# Finding the strain along [001] under uniaxial stress that gives Zr2HfN3 (I4/mmm) a chosen density

At which strain along [001] under uniaxial stress does the density of Zr2HfN3 (I4/mmm) come to 9.216 g/cm³, within 0.007 g/cm³? This is answered with calculations using SevenNet-0 in SevenNet. The choice is limited to -1.6, -0.8, 0, +0.8 and +1.6 %, because runs were possible only at these settings.

At -0.8 %, the first calculation gives 9.253 g/cm³.

Up to this point the value was too high. It is known that stretching a crystal usually lowers its density, so the search moved to 0 % and obtained 9.218 g/cm³.

This is within the tolerance, so the search ended after two runs.